Here is a search problem. Which of these 10 crystals of three elements has a maximum zone-centre phonon frequency without LO shift of 379.1 cm⁻¹ to within 20.0 cm⁻¹? We answer it with UPET 0.3.1 at the PET-OMat-S level, one candidate after another.

For each candidate, the mean nearest-neighbour distance is known from earlier calculations and is shown in the table.

| candidate | structure | mean nearest-neighbour distance (Å) |
|---|---|---|
| TaVN | P3m1 | 2.0729 |
| CdSnTe3 | R3m | 3.0117 |
| V2SiGe | Pmc2_1 | 2.4610 |
| ZrNiSi2 | Pmm2 | 2.4587 |
| KSnF3 | cubic perovskite | 2.5593 |
| TiFePd | Imma | 2.5865 |
| Al8Sb3As5 | Cm | 2.5211 |
| Mg2MoB6 | P6/mmm | 1.9820 |
| GaAlN2 | P4/mmm | 2.0874 |
| NbRuGe2 | I-4m2 | 2.6266 |

This trend holds for crystals of three elements in earlier results: a larger mean nearest-neighbour distance mostly comes with a lower maximum zone-centre phonon frequency without LO shift. It helps us decide which candidate to try.

As a first try we take TaVN. The calculated maximum zone-centre phonon frequency without LO shift is 556.3 cm⁻¹. Since the result exceeds the target, the next candidate has a larger mean nearest-neighbour distance. This is ZrNiSi2 (2.4587 Å), which gives 467.1 cm⁻¹. Too high a result points to a larger mean nearest-neighbour distance, and KSnF3, at 2.5593 Å, is calculated next, yielding 123.4 cm⁻¹. From the last two results, a straight line points to a mean nearest-neighbour distance of about 2.4845 Å. Among those left, V2SiGe is closest with 2.4610 Å. The calculation gives 382.5 cm⁻¹. This crystal fits the target, and the search is done.